The search seeks, among 10 crystals that contain arsenic, one with an effective electron mass of 0.22 mₑ to within 0.02 mₑ, calculating each candidate in turn with PBEsol in VASP. From earlier calculations, the candidates have the following band gaps.

| candidate | structure | band gap (eV) |
|---|---|---|
| BaPb2As2O8 | P1 | 3.170 |
| Al5Sb3As2 | I-4m2 | 0.715 |
| MgSiAs2 | Pna2_1 | 1.343 |
| Al2Ga3InAs4N2 | Cm | 0.721 |
| Cs2RbAsBr6 | Fm-3m | 2.850 |
| Ca4BiAsO | Cmcm | 0.881 |
| Y2AsN | P3m1 | 1.096 |
| Al2GaSb2As | I-4m2 | 0.362 |
| Al2In3As2P3 | R3m | 0.660 |
| Ga3AsP2O12 | C2 | 3.719 |

Earlier results for crystals that contain arsenic show that those with a larger band gap mostly have a larger effective electron mass, which guides the choice of candidates. Al5Sb3As2 is taken first and gives 0.13 mₑ. Too low, so the search turns to a larger band gap, choosing Y2AsN (1.096 eV), which gives 0.30 mₑ. The last two results, joined by a straight line, point to a band gap near 0.917 eV. Among those left, Ca4BiAsO at 0.881 eV is closest, and it gives 0.23 mₑ. This crystal meets the criterion, and the search concludes after three runs.